Determination of the strain along [001] under uniaxial stress yielding a specified mean nearest-neighbour distance for CaSe (rock salt)

Calculations with PBEsol in Quantum ESPRESSO 7.5 were used to find the strain along [001] under uniaxial stress at which CaSe (rock salt) attains a mean nearest-neighbour distance of 2.931 Å, within 0.001 Å. No settings other than 0, +1, +2 and +3 % can be used in the calculations.

Initially, a value of 2.927 Å was obtained at +1 %. As the value was too low and the direction of change was not yet known, a second run was made at +2 %. It gave 2.923 Å. A linear estimate from the last two runs places the target near 0.0 %. The run was made at 0 %, the closest setting available, and gave 2.931 Å. This result is within the tolerance, so the search was concluded.